For Ga3Te2Se (single layer), I searched for the biaxial strain in its plane that gives a minimum direct gap of 2.244 eV within 0.020 eV, using PBE0@PBE in GPAW. The input structures are PBE-relaxed. There are no runs outside 0, +1.5, +3 and +4.5 %, so intermediate settings cannot be checked.

A first run at 0 % yields 2.712 eV. Too high at the extreme setting means the remaining settings are all on one side. The next run uses +3 % and returns 2.476 eV. Continuing in the same direction to +4.5 % gives 2.242 eV. This meets the target within the tolerance. Total: three runs.

The table below lists every run from this procedure in the order it was carried out.

| strain (%) | minimum direct gap (eV) |
|---|---|
| 0 | 2.712 |
| 3 | 2.476 |
| 4.5 | 2.242 |